The aim is to find the thickness of a film with (0001) faces at which TaSi2 (P6_422) has a work function of 4.194 eV, within 0.001 eV. The work function is calculated with PBE in Quantum ESPRESSO. The available settings are limited to 4.4, 6.6, 8.8 and 11 Å.

A first calculation at 8.8 Å gives 4.197 eV.

This exceeds the target. A second run at 4.4 Å is needed to find the direction, and it gives 4.345 eV.

The last step went in the wrong direction, so the next run is at 11 Å, on the other side. It gives 4.194 eV.

The target value 4.194 eV is reached within the tolerance, which ends the search.